# Crystals of 5 elements: screening by band gap

Which of 11 crystals of 5 elements has a band gap of 3.322 eV, within 0.200 eV? To answer this, the band gap is computed for each candidate in turn, with LDA in GPAW 26.7.0. The structures used here had been relaxed previously with a separate method, PBE. Known values of the mean atomic mass for all candidates are given in the table.

```
candidate              mean atomic mass (u)
MgHfZnSiO6 (R3)                          39
CsScWMoO8 (P3m1)                         49
La4Cu2AgHgSb8 (I-42m)                   123
Ga3In3SbAsP4 (Pm)                        73
Zn2Hg2TeSeS2 (Pm)                       100
K4Na4SiGe3As8 (C2)                       55
Zn4Hg4TeSe3S4 (P3m1)                     97
Sc2Al3GaIn2O12 (R3)                      33
KBe2BO3F2 (R32)                          17
RbLaMgMoO6 (F-43m)                       44
Sc2AlGa3In2O12 (R3)                      37
```

Among crystals of 5 elements, earlier calculations indicate that those with a higher mean atomic mass generally have a smaller band gap, and the selection was made on this basis. For the first candidate, Zn2Hg2TeSeS2, the band gap comes out as 0.000 eV. The result lies below the target, so RbLaMgMoO6, whose mean atomic mass is lower at 44 u, is calculated next. It yields 1.887 eV. Since the result is too low, KBe2BO3F2 is chosen next for its lower mean atomic mass of 17 u. Its calculated value is 5.687 eV. From the last two results, a linear estimate gives a mean atomic mass of roughly 34 u. The nearest remaining candidate, Sc2Al3GaIn2O12, has 33 u and gives 3.211 eV. As the result lies within the tolerance, the search ended with this crystal.